### Exercise: the share of Nb replaced by Ta that gives Nb (Fd-3m) a chosen density

The density of Nb (Fd-3m) is to reach 14.26 g/cm³, within 0.50 g/cm³, by a suitable choice of share of Nb replaced by Ta. Calculations with PBEsol in Quantum ESPRESSO 7.5 find it. The available settings are limited to 0, 16.7, 50, 83.3 and 100 %.

A first run at 83.3 % yields 15.19 g/cm³. The value is above the target, but one point gives no direction. A second run at 100 % gives 16.50 g/cm³. The last step led away from the target. At 50 %, the other side, the result is 12.57 g/cm³. The target 14.26 g/cm³ falls between the results for the adjacent settings 50 % and 83.3 %, and neither lies within the tolerance. The closest result is 15.19 g/cm³, for 83.3 %. A linear estimate gives about 71 %.